The target is a linear thermal expansion coefficient at 300 K of 14.1 ×10⁻⁶/K, within 0.6 ×10⁻⁶/K. The candidates are 11 crystals that contain antimony. One candidate at a time is calculated with PET-OMAD-S in UPET.

Earlier calculations provide the formation energy for all candidates. The table gives them.

```
candidate            formation energy (eV/atom)
Y4SbP3 (Pm-3m)                           -1.480
Al3InSb4 (R3m)                           -0.097
In4SbAs3 (P-43m)                         -0.152
AlIn2Sb3 (I-4m2)                         -0.082
GaInSb2 (P3m1)                           -0.077
Ca2MgCd3Sb4 (Cm)                         -0.535
GaIn2Sb3 (I-4m2)                         -0.080
Ba2Mg4Sb3As (Cm)                         -0.809
Al2SbP (R-3m)                            -0.171
TaNb3Ru4Sb4 (P-43m)                      -0.394
B6Sb5As (Cm)                              0.316
```

Earlier results for crystals that contain antimony show a trend. Those with a higher formation energy mostly have a smaller linear thermal expansion coefficient at 300 K. This guides the choice of candidate.

The search starts with TaNb3Ru4Sb4. The result is 6.2 ×10⁻⁶/K. The result falls short. Next comes Ba2Mg4Sb3As, with a lower formation energy of -0.809 eV/atom. The calculation gives 14.1 ×10⁻⁶/K. With this result the search is complete after two runs. This crystal is the answer.